SiSn (P6_3mc): solving for the biaxial strain in the (0001) plane at a wanted mean nearest-neighbour distance

Question: at what biaxial strain in the (0001) plane does the mean nearest-neighbour distance of SiSn (P6_3mc) reach 2.578 Å, within 0.001 Å? I answered this with PBEsol calculations in VASP. There are no runs outside -1.5, -1, -0.5 and 0 %, so intermediate settings cannot be checked.

The initial calculation at 0 % gives 2.592 Å. The value so far is too high. Since stretching a crystal usually moves its atoms apart, the next setting to try is -0.5 %, which gives 2.586 Å. A straight-line estimate through the last two runs gives about -1.17 %. Running the nearest setting, -1 %, yields 2.578 Å. The target was 2.578 Å, and this result is within the tolerance, which ends the search.